Worked exercise: screening crystals that contain vanadium for a given transverse speed of sound

We searched among 13 crystals that contain vanadium for one with a transverse speed of sound of 3.61 km/s, within 0.20 km/s, calculating the transverse speed of sound of one candidate at a time with LDA in VASP 6.6.1. The volume per atom of each candidate was already known from earlier calculations and is listed below.

```
candidate	structure	volume per atom (Å³)
VRu	CsCl type	12.850
V4N3O	Pm-3m	8.351
BaVO3	cubic perovskite	11.553
TiV2B6	R-3m	7.732
V3Al3N8	P-6	12.166
VC	rock salt	8.572
VFe	CsCl type	11.081
Ti2VB6	R-3m	7.966
Ta2VN3	R32	9.816
HfVSi2	Pmmm	14.459
VZn3	Cu3Au type	12.886
VO2	fluorite	8.409
VAlO4	Cmcm	10.487
```

Among crystals that contain vanadium, earlier results showed that the transverse speed of sound was mostly lower where the volume per atom was larger. The search followed this trend.

1. The search started with V4N3O. Its transverse speed of sound was 4.49 km/s.
2. Since the last result was too high, a candidate with a larger volume per atom was taken. For VAlO4 (10.487 Å³), 4.40 km/s was obtained.
3. Being too high, the result led to the choice of BaVO3, a crystal with a larger volume per atom of 11.553 Å³, which yielded 4.38 km/s.
4. The last value exceeded the target, so VZn3, with its larger volume per atom of 12.886 Å³, was calculated next, giving 3.18 km/s.
5. From the last two results, a linear estimate gave a volume per atom of about 12.408 Å³. Of those not yet calculated, V3Al3N8 was nearest at 12.166 Å³. It gave 3.59 km/s.

With the value inside the tolerance around the target of 3.61 km/s, this crystal was the answer, found after five runs.